**Which of the crystals that contain magnesium has the wanted Young's modulus**

We search 13 crystals that contain magnesium for a Young's modulus of 142.83 GPa, within 3.00 GPa. Candidates are calculated one by one with PET-OMat-S in UPET. The table below shows the volume per atom of each candidate, as found in earlier calculations.

| candidate | structure | volume per atom (Å³) |
|---|---|---|
| MgMnZnN3 | Cc | 11.76 |
| Mg2CdCoO4 | Pm | 13.36 |
| Mg7PbTe2Se6 | Amm2 | 30.25 |
| MgHg3Ge2Se8 | C2 | 27.95 |
| Cs2MgTiBr6 | P-3m1 | 34.90 |
| Mg4Hg2Te4SeS | C2 | 32.09 |
| MgAgSb | P4/nmm | 22.83 |
| MgAlAg2 | Heusler | 17.28 |
| Y2MgSiS6 | P-6m2 | 23.05 |
| MgTiTlAg | F-43m | 19.66 |
| LuMgAl3In3 | P-4m2 | 21.44 |
| Mg2Cd2HgS5 | P3m1 | 25.09 |
| KNdMgHg | F-43m | 31.19 |

Earlier results for crystals that contain magnesium link the two properties: a larger volume per atom usually means a lower Young's modulus. We use this to choose.

First comes Mg2CdCoO4, with a result of 93.70 GPa.

The result falls short of the target, so a smaller volume per atom is needed. MgMnZnN3 has 11.76 Å³ and gives 141.70 GPa.

That matches the target of 142.83 GPa. The search ends here.